The task is to locate the pressure at which LaC2 (I4/mmm) reaches a density of 5.72 g/cm³, with a tolerance of 0.02 g/cm³. Calculations were done with LDA in Quantum ESPRESSO 7.5. Only the following settings can be checked: 0, 2.5, 5, 7.5 and 10 GPa.

The first run, at 0 GPa, gives 5.59 g/cm³. Current result: too low. It is known that pressure raises the density. That points to 2.5 GPa, which gives 5.72 g/cm³. This lies within tolerance of the target of 5.72 g/cm³, and the search ends after two runs.